The question is which of 11 crystals that contain bismuth comes within 0.09 eV of a minimum direct gap of 0.47 eV. Calculations with LAK in VASP 6.6.1 check one candidate at a time. Structure relaxation precedes these calculations and uses rev-vdW-DF2.

Already known for each candidate is the mean atomic mass, listed here:

| candidate | structure | mean atomic mass (u) |
|---|---|---|
| GeBi2Te3Se | R3m | 136.1 |
| SnBiSbTe4 | R3m | 137.1 |
| GeBi2Sb2Te7 | P3m1 | 135.6 |
| CuBiNCl | R3m | 80.5 |
| InGe2BiTe5 | P3m1 | 123.0 |
| In2GeBi2S7 | P-3m1 | 78.7 |
| TaPb2BiO6 | Pmm2 | 90.0 |
| GeBi2Te2Se2 | R3m | 129.1 |
| GeBiSbTe4 | R3m | 130.5 |
| Ba2TaBiO6 | Pmm2 | 76.1 |
| Sr2TaBiO6 | Pmm2 | 66.1 |

Among crystals that contain bismuth, earlier results show that a higher mean atomic mass mostly goes with a smaller minimum direct gap. This guides the choice.

1. The first candidate is GeBi2Te2Se2, with a minimum direct gap of 0.92 eV.
2. The result exceeds the target. We move to a higher mean atomic mass and pick SnBiSbTe4 (137.1 u), which gives 0.42 eV.

The result matches the target of 0.47 eV within the tolerance. This is the crystal the search looks for.